Among 11 crystals that contain zirconium, a crystal with a formation energy of -1.23 eV/atom, within 0.07 eV/atom, is sought. Calculations with r2SCAN+D3(BJ) in the unnamed plane-wave code are carried out for one candidate after another. For each candidate, the mean nearest-neighbour distance had already been calculated. These values are collected in the table below.

| candidate | structure | mean nearest-neighbour distance (Å) |
|---|---|---|
| ZrHf3Se3S5 | Cm | 2.573 |
| Zr3PtSe8 | P-3m1 | 2.615 |
| Lu2Zr2O7 | Fd-3m | 2.119 |
| ZrHfSe2S2 | P3m1 | 2.594 |
| Zr3O2 | R-3c | 2.248 |
| ZrHf2WSe3S5 | Pm | 2.527 |
| ZrHf3Te3Se3S2 | Cm | 2.656 |
| Zr2SiGeO8 | I-4 | 1.780 |
| ZrTi3Se4S4 | Cm | 2.478 |
| ZrHfTi2S8 | P-1 | 2.455 |
| Zr3TiSe8 | Pmm2 | 2.562 |

A trend known from earlier results for crystals that contain zirconium was used: a larger mean nearest-neighbour distance mostly goes with a higher formation energy.

The calculation for the first candidate, ZrHfTi2S8, yields -1.72 eV/atom. Since the value is too low, a candidate with a larger mean nearest-neighbour distance is chosen. Zr3PtSe8 (2.615 Å) gives -1.21 eV/atom. The target -1.23 eV/atom is thereby met, so this crystal was taken as the one looked for.